Which of 15 crystals that contain lutetium has an effective hole mass of 1.4 mₑ, within 0.1 mₑ? The effective hole mass is calculated with PBEsol in VASP, one candidate at a time. Earlier calculations supply the following values of minimum direct gap:

```
candidate   structure  minimum direct gap (eV)
KLuZnH6          P3m1                     1.38
LuBSe3           R-3c                     1.87
LuSc2InN4        P2/m                     0.60
LaLuO3           Pnma                     4.16
Lu2YScO6           R3                     4.13
Ba3Lu2S6       I4/mmm                     1.38
Lu2GaInO6       P-3m1                     1.12
Lu2GaInO6          R3                     2.57
CsLuCdSe3        Cmcm                     2.04
KLuTe2         I4/mcm                     1.50
LuYTaNbO8          P2                     3.75
Lu3NbO7          Cmcm                     2.76
LuY5Ta2O14       C2/m                     3.47
LuAlP2           P3m1                     1.72
LuAl2InO6          Cm                     3.19
```

The choice is guided by earlier results for crystals that contain lutetium: where the minimum direct gap is larger, the effective hole mass is mostly larger as well.

The search starts with LuAl2InO6: 3.4 mₑ.

This is more than the target, which points toward a smaller minimum direct gap. Lu2GaInO6 (P-3m1), with 1.12 eV, gives 0.5 mₑ.

Through the last two results, a straight line meets the target near a minimum direct gap of 1.76 eV. LuAlP2, with 1.72 eV, is closest of those left and gives 1.5 mₑ.

That meets the target of 1.4 mₑ, and the search stops after three runs.